Locating a desired minimum direct gap among crystals of three elements

Among 9 crystals of three elements, we searched for one with a minimum direct gap of 1.03 eV, within 0.10 eV, calculating the minimum direct gap with G0W0@PBE in VASP 6.6.1 for one candidate at a time. Structural relaxation had been performed beforehand with PBEsol. For all candidates, the mean atomic mass was available beforehand and is listed below.

```
candidate                  mean atomic mass (u)
GaAl3N4 (Pm-3m)                              26
Al4AsP3 (I-42m)                              34
ScAuGe (half-Heusler)                       105
RbYS2 (R-3m)                                 60
GaAgO2 (P6_3/mmc)                            52
MgHgS2 (P3m1)                                72
MgSnO3 (cubic perovskite)                    38
Al4Sb3As (P3m1)                              69
TaAlO4 (I-4m2)                               45
```

For crystals of three elements, earlier results indicated that the minimum direct gap was mostly smaller when the mean atomic mass was higher. The choice of candidates followed this trend.

The search started with Al4AsP3 and obtained 2.25 eV. Since the value exceeded the target, the next candidate was chosen with a higher mean atomic mass. The calculation for RbYS2 (60 u) yielded 4.39 eV. Contrary to the guiding tendency, the result for RbYS2 moved away from the target. Factors other than the mean atomic mass evidently played a role, and the search continued. To lower the result, we selected ScAuGe, whose mean atomic mass of 105 u was higher, and obtained 0.94 eV. This crystal was accordingly the one sought, and no further candidates were examined after three runs.